The aim is to identify, among 9 crystals of space group Cm, a crystal with a longitudinal speed of sound of 3.435 km/s within 0.100 km/s, calculating the longitudinal speed of sound of one candidate after another with PET-OMat-S in UPET.

Values of the volume per atom from earlier calculations are available for all candidates and are shown below.

```
candidate    volume per atom (Å³)
GeSn3C2                      20.2
Ta2NbW3C6                    11.1
Ni7PtSi8                     12.6
Mg3ZnCd2Te6                  34.2
Si3Ge3Sn2                    25.2
NbW3Si7Ge                    14.2
Zn2Cd6Se5S3                  26.9
Al3GaB2As5P                  19.6
MnCr2CoB2                     9.0
```

The choice is guided by earlier results for crystals of space group Cm, in which the longitudinal speed of sound mostly falls as the volume per atom rises. The crystal GeSn3C2 comes first, and its longitudinal speed of sound turns out to be 4.769 km/s. Since the result lies above the target, the next candidate should have a larger volume per atom. The crystal Zn2Cd6Se5S3, with 26.9 Å³, gives 3.842 km/s. To bring the result down, a crystal with a larger volume per atom is needed, and Mg3ZnCd2Te6, with a volume per atom of 34.2 Å³, gives 3.398 km/s. This meets the target of 3.435 km/s within the tolerance, so this crystal is the match, after three runs.